Using LDA in Quantum ESPRESSO, we searched for the share of Al replaced by Ga at which the band gap of AlBN2 (P3m1) equalled 3.903 eV within 0.030 eV. Before these calculations, the crystal structures had been relaxed with PBEsol. The available settings were 0, 33.3, 66.7 and 100 %, and no calculations were made between or beyond them.

We began at 100 % and obtained 3.398 eV. With the first run at the end of the available range and its result too low, every remaining candidate lay on one side. We took 33.3 % next and obtained 3.890 eV. With the result inside the tolerance around the target of 3.903 eV, the search finished after two runs.